## Looking for the right band gap among sheets that contain gallium

There are 13 sheets that contain gallium to choose from, and the target is a band gap of 2.4 eV, within 0.1 eV. Each candidate gets its own PBE calculation in VASP 6.6.1.

For every candidate, the mean nearest-neighbour distance is known from previous calculations:

```
candidate,mean nearest-neighbour distance (Å)
Ga2GeTe4,2.8009
Ga4Bi2Te3Se6,2.6624
Al5GaSe6,2.4674
Na2Ga3InO6,1.9406
Ga3AlN4,1.8284
NaGaSeS,2.5991
GaBiTe2Se,2.6393
LiGaCl4,2.3984
Ga2In2Se3S,2.5448
GaSbTe3,2.8952
NaGaO2,1.9201
Ga2SbPSe6,2.4515
GaSb3Te6,2.9560
```

Among sheets that contain gallium, a larger mean nearest-neighbour distance has mostly gone together with a smaller band gap in earlier results, and that pattern guides the search.

The first candidate is NaGaSeS, and its band gap comes out as 0.0 eV.

To bring the value up, a crystal with a smaller mean nearest-neighbour distance is chosen: NaGaO2, at 1.9201 Å. It gives 0.6 eV.

Below the target, then. Next in line is Ga3AlN4, chosen for its smaller mean nearest-neighbour distance of 1.8284 Å, and it gives 2.4 eV.

This crystal fits, and the search ends here.